Volume per atom among crystals of three elements

Among 8 crystals of three elements, one with a volume per atom of 13.12 Å³, within 0.20 Å³, was sought. Candidates were calculated one after another with r2SCAN+SOC, using the unnamed plane-wave code.

The mean atomic mass was already known for each candidate and is listed below.

```
candidate,structure,mean atomic mass (u)
AgInTe2,I-42d,119
LuOs2B2,I4/mmm,115
SrCo2As2,I4/mmm,71
BaZrO3,cubic perovskite,55
HfSiO4,I4_1/amd,45
CaPd2Ge2,I4/mmm,80
BaTiO3,P4mm,47
KTaO3,cubic perovskite,54
```

Earlier results for crystals of three elements showed that those with a higher mean atomic mass mostly had a larger volume per atom, and this guided the choice of candidates. First, BaZrO3 was taken, giving a volume per atom of 14.88 Å³. To bring the value down, BaTiO3 was calculated next, its mean atomic mass being 47 u and thus lower. The result was 12.98 Å³. As this crystal met the target of 13.12 Å³, it was taken as the result of the search.